The aim was to find the biaxial strain in the (001) plane at which the minimum direct gap of MgZnS2 (P-4m2) reached 4.59 eV, within 0.01 eV. This was determined by calculations with DD-r2SCANH in VASP. Structural relaxation had been carried out earlier with a different method, PBEsol. The runs were restricted to the following settings: -0.75, 0, +0.75 and +1.5 %.

At 0 %, the starting point, the result was 4.56 eV. The result fell short of the target, but one run alone did not indicate the direction. A second run at +0.75 % gave 4.49 eV. That step had been in the wrong direction, and the search turned to -0.75 %, where the result was 4.59 eV. This lay within the tolerance, and no further settings were tried.